# Which of the crystals that contain ruthenium has the Drude plasma energy we are after?

The task is to find, among 9 crystals that contain ruthenium, a crystal whose Drude plasma energy is 5.53 eV within 0.10 eV. We use PBE in VASP and calculate one candidate after the other. We start from the Fermi velocity of each candidate, which earlier calculations provide. The values are collected below.

| candidate | mean Fermi velocity (×10⁵ m/s) |
|---|---|
| TiTaCuRu (P4mm) | 2.77 |
| TaInCoRu (P4mm) | 1.96 |
| RhRu (P-3m1) | 4.33 |
| TiPtRuW (P4mm) | 3.25 |
| NiRu (P4/nmm) | 3.34 |
| CoNiRu2 (P3m1) | 3.00 |
| Co2CuRu (P-6m2) | 3.16 |
| CoNi2Ru (Cmmm) | 2.59 |
| TaCo2Ru (P4/mmm) | 3.15 |

Among crystals that contain ruthenium, earlier results show the Drude plasma energy mostly rising with the Fermi velocity: a higher Fermi velocity usually means a higher Drude plasma energy. This guides the search.

First we calculate TaInCoRu and obtain 2.77 eV.

That is too low, so the next candidate should have a higher Fermi velocity: TaCo2Ru, with 3.15 ×10⁵ m/s. It gives 5.06 eV.

The last two results, joined by a straight line, point to a Fermi velocity of about 3.39 ×10⁵ m/s. Among those left, NiRu is closest at 3.34 ×10⁵ m/s. It gives 6.77 eV.

A straight line through the last two results puts the target at a Fermi velocity of about 3.20 ×10⁵ m/s. Of the remaining candidates, Co2CuRu (3.16 ×10⁵ m/s) comes nearest, and it gives 5.49 eV.

That is close enough to the target of 5.53 eV, so the search ends with this crystal after four runs.